### The density of In2O3 (Pbcn) as a function of share of In replaced by Sc

The aim is to find the share of In replaced by Sc that brings the density of In2O3 (Pbcn) to 3.974 g/cm³, within 0.200 g/cm³. Each run is an r2SCAN calculation in VASP 6.6.1. For reference, the available settings are 0, 25, 50, 75 and 100 %, and no others.

The first run, at 75 %, gives 4.927 g/cm³. Since the result is too high and the direction is not yet known, the next run is at 100 %. It yields 4.019 g/cm³. The value is now close enough to 3.974 g/cm³, and the search ends after two runs.